The aim is the pressure at which Mo (bcc) has a Fermi velocity of 8.67 ×10⁵ m/s, within 0.02 ×10⁵ m/s. Runs with r2SCAN+rVV10 in VASP are used to find it. The available settings are limited to 0, 5, 10 and 20 GPa.

Starting at 0 GPa gives a value of 8.42 ×10⁵ m/s.

Run one, at the end of the available range, fell short of the target. This left settings on a single side only. The next choice was 5 GPa, with a result of 8.56 ×10⁵ m/s.

A linear estimate points to roughly 8.9 GPa, so the next run is at the nearest setting, 10 GPa. It gives 8.68 ×10⁵ m/s.

This is within the tolerance. The search ends after three runs.